The question was which of 9 crystals with the zinc-blende structure came to a minimum direct gap of 2.2 eV, within 0.1 eV. Candidates were calculated one after the other with SCAN in VASP. Before the runs, the mean atomic mass of all candidates was available, as follows.

```
candidate,mean atomic mass (u)
AlP,28.98
GaP,50.35
ZnSe,72.18
BP,20.89
InP,72.90
BeS,20.54
ZnS,48.72
BAs,42.87
InI,120.86
```

Among crystals with the zinc-blende structure, a higher mean atomic mass had mostly gone with a smaller minimum direct gap in earlier results. The search was steered by this. The first crystal calculated was InP, with a result of 1.0 eV. Below target, so the search went to ZnS, whose mean atomic mass of 48.72 u is lower. Result: 2.7 eV. A linear estimate gave a mean atomic mass of about 55.83 u for the target. Among the remaining crystals, GaP (50.35 u) came nearest. It gave 2.2 eV. That matched the target of 2.2 eV within the tolerance, and the search among crystals stopped here.